Objective: identify which of 8 crystals that contain carbon has a minimum direct gap of 1.059 eV, within 0.100 eV. The minimum direct gap is calculated for one candidate at a time with PBEsol in GPAW. Atomic positions and cell parameters were taken from a preceding r2SCAN relaxation.

For guidance, the previously known mean atomic mass of each candidate is listed.

```
candidate  structure  mean atomic mass (u)
BaC2          I4/mmm                 53.78
Al3Ga5C6          Pm                 35.83
Ba2Na2CS       P-6m2                 60.79
SiC             P3m1                 20.05
SnC           P6_3mc                 65.36
Hf3Si5C8         P-4                 48.25
CaAl2C2        P-3m1                 23.61
CuBC4N4        P-43m                 17.84
```

Selection rule, valid for crystals that contain carbon: a higher mean atomic mass mostly indicates a smaller minimum direct gap, according to earlier results.

Starting with Hf3Si5C8, the calculation yields a minimum direct gap of 0.407 eV. To raise the result, Al3Ga5C6 is chosen, whose mean atomic mass is lower (35.83 u). Its value is 1.024 eV. The search is complete: the crystal sought has been identified after two runs.